The question is which biaxial strain in the (0001) plane brings the density of GaFe3O6 (R3) to 5.416 g/cm³, within 0.006 g/cm³. Calculations with PBE in VASP 6.6.1 answer it. The available settings are -1, -0.5, 0, +0.5 and +1 %. No others can be run.

Run one is at 0 %. It gives 5.444 g/cm³.
The value so far is too high. It is known that stretching a crystal usually lowers its density. This points to +0.5 %. The run there gave 5.415 g/cm³.
The result lies within the tolerance. No further runs are needed.